For 12 films that contain aluminium, the work function is computed candidate by candidate with PBE in GPAW 26.7.0 until one reaches 4.76 eV within 0.04 eV.

The mean nearest-neighbour distance of the candidates, known from previous calculations, is listed below.

| candidate | crystal structure | film | mean nearest-neighbour distance (Å) |
|---|---|---|---|
| AlCuTe2(11-20) | R-3m | 6.0 Å | 2.7342 |
| AlSb(100) | – | 14 Å, Sb at the surface | 2.8093 |
| Al3Pt2(0001) | P-3m1 | 5.2 Å | 2.5687 |
| TiAl4Cu(100) | P4/nmm | 8.1 Å | 2.5270 |
| Sc2Al(11-20) | P6_3/mmc | 4.9 Å | 2.9174 |
| Ca3Mg2Al5Si5(11-20) | – | 10 Å, Mg at the surface | 2.6649 |
| Al2Ag(10-10) | – | 7 Å, Ag at the surface | 2.8071 |
| Al2In3(0001) | – | 14 Å, Al at the surface | 3.1490 |
| AlNi(110) | CsCl type | 12.3 Å | 2.4761 |
| Al3Cu2(0001) | – | 12 Å, Cu at the surface | 2.6098 |
| Al2Ga(001) | C2/m | 9.4 Å | 2.8434 |
| Al5Co2(100) | C2/m | 12.6 Å | 2.5376 |

Previous results for films that contain aluminium establish a tendency for the work function to be smaller where the mean nearest-neighbour distance is larger. The search makes use of this.

The search starts with Al2Ga(001): 3.98 eV.

The value falls short of the target. AlNi(110), whose mean nearest-neighbour distance is smaller at 2.4761 Å, is calculated next. It gives 4.78 eV.

The crystal therefore matches the target of 4.76 eV within tolerance, after two runs.